Search among crystals of four elements for a target formation energy

This memo sets out a search among 15 crystals of four elements for a formation energy of −0.65 eV/atom within 0.08 eV/atom, calculating one candidate at a time with MACE-MPA-0 in MACE.

Values of mean nearest-neighbour distance from earlier calculations are available for all candidates and are given here.

| candidate | structure | mean nearest-neighbour distance (Å) |
|---|---|---|
| Zn2Cd2SeS3 | P3m1 | 2.4430 |
| ZrTiCrN3 | Imm2 | 2.0903 |
| Na4PtRuSb4 | C2/m | 2.8427 |
| AlGa2BP4 | Pm | 2.2038 |
| KLaPdO3 | C2/m | 2.2225 |
| LaNbSi2O8 | I-4m2 | 1.7607 |
| NbBiH2O6 | R-3 | 1.5883 |
| YAlFe3Si | P6_3/mmc | 2.5262 |
| YNbPb2O6 | Fm-3m | 2.2267 |
| NaLiTa2Se6 | Cmmm | 2.6438 |
| TiSiN2O | Cm | 1.7309 |
| MgZn8CdO10 | P3m1 | 2.0110 |
| MgPb2SeS2 | Imm2 | 2.7901 |
| TiTaWC3 | Imm2 | 2.1661 |
| Mg2Zn3CdO6 | Cm | 2.0064 |

In crystals of four elements, earlier calculations show the formation energy tending to be higher when the mean nearest-neighbour distance is larger. Candidates are chosen with this in mind.

1. Na4PtRuSb4 was calculated first and gives −0.24 eV/atom.
2. Since the value is too high, the search moves to a smaller mean nearest-neighbour distance and takes NaLiTa2Se6 (2.6438 Å), which yields −0.66 eV/atom.

This crystal meets the requirement, and no further candidates need checking.